The aim here is to find at which strain along [001] under uniaxial stress the volume per atom of Sr2RuSnO6 (C2/m) comes to 13.385 Å³, within 0.006 Å³. I answer this with SevenNet-l3i5 calculations in SevenNet. Calculations can be carried out only at the following settings: 0, +1, +2 and +3 %.

The first run, at 0 %, gave 13.269 Å³. Given that stretching a crystal usually gives it more volume, and that the value so far was too low, the appropriate next setting was +2 %. At this setting I found 13.347 Å³.

A straight line through the last two runs reaches the target at about +3.0 %. The nearest available setting is +3 %, which gave 13.389 Å³. With this value inside the tolerance, I stopped the search after three runs in total.